**Selection by minimum direct gap within a set of crystals of four elements**

Using PBEsol in SIESTA 5.4.2, we calculated the minimum direct gap for one candidate at a time in order to find which of 14 crystals of four elements reaches 2.163 eV within 0.100 eV. Earlier calculations provide the formation energy of each candidate. These are collected in the following table.

```
candidate   structure  formation energy (eV/atom)
LuScAl2O6        Imm2                       -3.40
GaInBi2O6       P-6m2                       -1.45
Sr2ZrTiO6        Pmm2                       -3.39
Ga4InAs2P3         Cm                       -0.32
MgSnSeS           R3m                       -0.91
Sc2GeTe3Se       Imm2                       -0.93
SrHfAl2O6      P4/mmm                       -3.12
ZnHg2PbTe4       Pmm2                       -0.14
YScAlN3          P3m1                       -1.88
BaMg2Hg3O6       C2/m                       -1.57
Si2GeSnO8        P2/m                       -2.11
ScGa2InO6       P-3m1                       -2.33
Al2InSbAs2       Imm2                       -0.25
Al2GaSbAs2      I-4m2                       -0.28
```

The selection relied on a trend seen in earlier results for crystals of four elements, in which a higher formation energy usually accompanies a smaller minimum direct gap.

For the first candidate, MgSnSeS, the calculation gave 0.687 eV.

To raise the value, a candidate with a lower formation energy was selected. ScGa2InO6, with -2.33 eV/atom, gave 2.261 eV.

This crystal thus satisfies the target of 2.163 eV and concludes the search.